Finding a target band gap among single layers that contain bromine

The task: among 12 single layers that contain bromine, find one with a band gap of 1.468 eV, within 0.100 eV. Each candidate is calculated in turn with AM05 in SIESTA 5.4.2.

The mean nearest-neighbour distance of every candidate is known from earlier calculations. Here they are.

| candidate | mean nearest-neighbour distance (Å) |
|---|---|
| TiCdBr3Cl3 | 2.45 |
| AgSbBr4 | 2.82 |
| CrNiS2Br2 | 2.34 |
| ZnCd3Br8 | 2.71 |
| MnCrS2Br2 | 2.41 |
| TiCdBr6 | 2.55 |
| LiSbBr4 | 2.79 |
| CrCoS2Br2 | 2.33 |
| NaSbBr4 | 2.84 |
| CuSbBr4 | 2.73 |
| MgBr2 | 2.70 |
| TiCdBr5Cl | 2.50 |

Earlier results for single layers that contain bromine show a trend. Those with a larger mean nearest-neighbour distance mostly have a larger band gap. This guides the choice.

The first candidate is CrCoS2Br2. Its band gap comes out at 0.000 eV. That is too low. So a crystal with a larger mean nearest-neighbour distance comes next: TiCdBr5Cl, whose mean nearest-neighbour distance is 2.50 Å. It gives 1.497 eV. That is close enough to 1.468 eV. The search ends after two runs.